### On the biaxial strain in the (001) plane at which CaIrO3 (Cmcm) attains a set in-plane stress

For CaIrO3 (Cmcm), the biaxial strain in the (001) plane is varied until the in-plane stress equals 2.483 GPa within 0.300 GPa. All runs use PET-OMat-S in UPET. No settings other than -1, -0.5, +0.5 and +1 % are available for runs.

A first run at -1 % gives -3.491 GPa. The value so far is too low. Since more stretching needs more tensile stress, -0.5 % was run next. It gave -1.710 GPa.

The last two runs, joined by a straight line, point to about +0.68 %. At +0.5 %, the nearest available, 1.721 GPa is obtained. Progress was made in the right direction, but more is needed. A run at +1 % gives 3.360 GPa. +0.5 % and +1 % are neighbouring settings. The target of 2.483 GPa lies between their results, but neither is within the tolerance. The closest is +0.5 %, with 1.721 GPa. Linear interpolation between the two results puts the target at about +0.73 %.